Candidates come from a set of 14 crystals that contain palladium, and PBE calculations in the unnamed code give the maximum atomic spin moment of each in turn until one reaches 0.90 μB, within 0.09 μB. Earlier calculations give the volume per atom of each candidate, as listed below.

```
candidate	volume per atom (Å³)
CaCoPdSb2 (I-4m2)	22.1
Ni12Pd2Pt (C2/m)	12.0
Co3PdSiGe (Pm)	12.2
CoNi2Pd (C2/m)	12.2
Fe4Pd3 (R-3m)	13.8
Co2Pd (P-3m1)	12.6
FePd (C2/m)	13.9
FeCoPd2 (P4/mmm)	13.6
TiCo2Pd (P4mm)	13.3
MnCoNiPd (Pmmm)	12.7
Co10AgPd3 (Pm)	12.5
Ni3Pd (P4/mmm)	12.1
Ni12PdPt2 (C2/m)	12.1
V3Cd8Pd (P4/mmm)	19.4
```

The choice follows a trend in earlier results for crystals that contain palladium: where the volume per atom is larger, the maximum atomic spin moment is mostly larger as well.

For the first candidate, MnCoNiPd, the calculation yields a maximum atomic spin moment of 3.36 μB. This is too high, so the next candidate has a smaller volume per atom: Ni12Pd2Pt, at 12.0 Å³. It gives 0.75 μB. Too low, so we turn to Co2Pd, whose volume per atom of 12.6 Å³ is larger. It gives 1.85 μB. The result lies above the target. We move to a smaller volume per atom and take Ni3Pd (12.1 Å³), which yields 0.75 μB. The result lies below the target. We move to a larger volume per atom and take Co10AgPd3 (12.5 Å³), which yields 1.85 μB. To bring the result down toward the target, we choose a smaller volume per atom: Co3PdSiGe with 12.2 Å³, giving 0.90 μB. This meets the target of 0.90 μB, and the search stops after six runs.